Finding the pressure that gives SrCN2 (R-3m) a target effective hole mass

I look for the pressure at which the effective hole mass of SrCN2 (R-3m) comes to 0.835 mₑ, within 0.004 mₑ, using LDA in Quantum ESPRESSO 7.5. All structures come from an earlier relaxation with PBEsol. I could only run the calculations at 0, 2, 4, 6 and 8 GPa.

Starting at 0 GPa, I get 0.862 mₑ. At the extreme setting used first, the computed value is too high. The remaining settings lie on a single side, and 2 GPa is taken next. It gives 0.836 mₑ. It meets the target of 0.835 mₑ within the tolerance, so I made no further runs.